A crystal with a chosen density, picked from crystals of space group P4/mmm

Among 12 crystals of space group P4/mmm, which one has a density of 8.29 g/cm³, within 0.20 g/cm³? PBE calculations in the unnamed code are run for one candidate at a time.

The mean atomic mass is known for all candidates and is given here.

```
candidate  mean atomic mass (u)
MgTlSe                   102.55
CaHf                     109.28
NbSnH2                    53.41
NaTe2                     92.73
Mg5ZnS6                   31.61
GaIn3SbN                  91.66
Ti5Si                     44.57
MoSi5                     39.40
MoP                       63.46
Hf3Br                    153.84
CuSb                      92.65
Eu2BeAs2                  92.56
```

For crystals of space group P4/mmm, mean atomic mass and density mostly rise together: a higher mean atomic mass, a higher density. This guides which candidate comes next. The first candidate is Mg5ZnS6. Its density is 2.97 g/cm³. Below the target. A higher mean atomic mass is needed, so CaHf comes next, with 109.28 u. Its result is 6.55 g/cm³. A straight line through the last two points meets the target near a mean atomic mass of 147.03 u. Among those left, Hf3Br is nearest with 153.84 u. Its result is 10.15 g/cm³. The search ended without a match after three runs. The results so far and the search rule place the wanted mean atomic mass between 109.28 u and 153.84 u. None of the untried candidates falls in that range. The closest result was that of CaHf, with 6.55 g/cm³.